### Which of the crystals with the cubic Laves structure has the wanted bulk modulus

Which of 8 crystals with the cubic Laves structure has a bulk modulus of 151.85 GPa, within 2.00 GPa? We calculate the bulk modulus with PET-MAD-S 1.6 in UPET, one candidate at a time.

For each candidate, the mean nearest-neighbour distance is already known from earlier calculations:

| candidate | mean nearest-neighbour distance (Å) |
|---|---|
| NbRu2 | 2.6815 |
| LaRh2 | 2.8667 |
| NbZn2 | 2.6478 |
| YPt2 | 2.8560 |
| LaPt2 | 2.9288 |
| Au2Pb | 3.0144 |
| ZrAl2 | 2.7958 |
| SrPt2 | 2.9255 |

Earlier results for crystals with the cubic Laves structure show that those with a larger mean nearest-neighbour distance mostly have a lower bulk modulus, and this guides the choice of the next candidate.

For Au2Pb, the first candidate, the calculated bulk modulus is 87.92 GPa. The value falls short, so the search moves to a smaller mean nearest-neighbour distance. YPt2, at 2.8560 Å, returns 152.17 GPa. This crystal is therefore the one the search looks for.